We look for an electron affinity of 3.95 eV, within 0.03 eV, among 9 films that contain gallium. The electron affinity is calculated with vdW-DF in SIESTA, one candidate at a time. The crystal structures were relaxed beforehand with a different method, PBE.

The table below lists the band gap for every candidate, taken from earlier calculations.

```json
[
  {"candidate": "Ga2In3As4P(11-20)", "crystal structure": "R3m", "film": "6.3 Å", "band gap (eV)": 0.639},
  {"candidate": "GaN(110)", "crystal structure": "zinc blende", "film": "9.6 Å", "band gap (eV)": 1.551},
  {"candidate": "AlGaO3(100)", "crystal structure": "C2/m", "film": "11.8 Å", "band gap (eV)": 3.074},
  {"candidate": "Al3Ga2As5(100)", "crystal structure": "–", "film": "8 Å, As at the surface", "band gap (eV)": 1.353},
  {"candidate": "Al6Ga4As5P5(100)", "crystal structure": "–", "film": "8 Å, P at the surface", "band gap (eV)": 1.424},
  {"candidate": "AlGa4As5(010)", "crystal structure": "Cm", "film": "6.1 Å", "band gap (eV)": 0.490},
  {"candidate": "Ga2SbP(11-20)", "crystal structure": "R3m", "film": "6.2 Å", "band gap (eV)": 0.257},
  {"candidate": "Al6Ga4Sb5As5(100)", "crystal structure": "–", "film": "8 Å, Sb at the surface", "band gap (eV)": 0.764},
  {"candidate": "AgGaS2(110)", "crystal structure": "I-42d", "film": "6.1 Å", "band gap (eV)": 2.065}
]
```

Earlier results for films that contain gallium show that those with a larger band gap mostly have a smaller electron affinity. We use this to guide the choice.

The first candidate is GaN(110). Its electron affinity comes out as 4.27 eV. That is too high. So next we pick a crystal with a larger band gap: AgGaS2(110), at 2.065 eV. It gives 3.96 eV. It meets the target within the tolerance. We have found our crystal.